# The share of Pt replaced by Au at which Pt (fcc) reaches the wanted Debye temperature

I looked for the share of Pt replaced by Au at which Pt (fcc) has a Debye temperature of 215.84 K, within 4.00 K. The runs used EAM in LAMMPS 22 Jul 2025. We can only run it at 0, 12.5, 50, 75 and 100 %.

At 75 %, the result was 167.05 K. That was below the target, and one run can't show the direction. A second run at 12.5 % gave 213.66 K. This lies within the tolerance of the target. The search took two runs.